The aim is to find the biaxial strain in the (010) plane at which Y2TaNbO8 (C2) has a mean nearest-neighbour distance of 1.9627 Å, within 0.0010 Å. Method: SevenNet-l3i5 in SevenNet. Runs are possible only at the following settings: -2.4, -1.2, 0, +1.2 and +2.4 %.

The first run, at -1.2 %, gives 1.9701 Å.

So far the result is too high. Because stretching a crystal usually moves its atoms apart, the search moves to -2.4 %, which gives 1.9627 Å. This is within the tolerance of the target, so the search ends.